Which of 12 crystals that contain indium has a mean nearest-neighbour distance within 0.030 Å of 2.210 Å? Candidates are calculated one by one with MACE-MPA-0 in MACE. For each candidate, the mean atomic mass is available in advance:

| candidate | structure | mean atomic mass (u) |
|---|---|---|
| AlIn2BSb4 | P-4m2 | 94.31 |
| Al3InN4 | Pm-3m | 31.47 |
| Y2AlInN4 | P-4m2 | 46.96 |
| ScGa2InO6 | Imm2 | 39.52 |
| Sr2TaInO6 | I4/m | 56.70 |
| AlIn2As2N | P3m1 | 70.08 |
| Li4In2CoCu | R3m | 47.48 |
| InGaZnO4 | R3m | 44.85 |
| GdSc2InO6 | P-3m1 | 45.80 |
| InBSbP | Pmm2 | 69.59 |
| GaIn4Sb5 | I-4m2 | 113.78 |
| Ti2InC | P6_3/mmc | 55.64 |

Earlier results for crystals that contain indium show that those with a higher mean atomic mass mostly have a larger mean nearest-neighbour distance. This guides the choice of the next candidate.

The first candidate is AlIn2As2N, with a mean nearest-neighbour distance of 2.342 Å.

Above target. Next is Sr2TaInO6, chosen for its lower mean atomic mass (56.70 u), with the result 2.143 Å.

Below target. Next is InBSbP, chosen for its higher mean atomic mass (69.59 u), with the result 2.230 Å.

This is within the tolerance. The search ends after three runs with this crystal.